Here is a search problem. Which of these 13 crystals of space group C2/m has a minimum direct gap of 2.8 eV to within 0.2 eV? We answer it with SIESTA at the optB88-vdW level, one candidate after another. For each candidate, the formation energy is known from earlier calculations and is shown in the table.

| candidate | formation energy (eV/atom) |
|---|---|
| AgBiCl4 | -1.132 |
| TiO2 | -3.497 |
| PtSnS4 | -0.557 |
| HfO2 | -3.867 |
| InCuCl4 | -1.058 |
| InCu7O4 | -0.516 |
| ZrO2 | -3.780 |
| CuBiCl4 | -1.072 |
| LiBiCl4 | -1.649 |
| MnBiS3 | -0.649 |
| NbS2Cl2 | -1.380 |
| CdSnO3 | -1.520 |
| MgGeO3 | -2.219 |

For crystals of space group C2/m, earlier results show the formation energy and the minimum direct gap mostly moving in opposite directions, so a higher formation energy suggests a smaller minimum direct gap. That guides our choice. Our first calculation is for CdSnO3, and it gives a minimum direct gap of 0.5 eV. Being below the target, the result points to a lower formation energy. For TiO2 (formation energy -3.497 eV/atom), the calculation gave 2.9 eV. This crystal fits the target, and the search is done.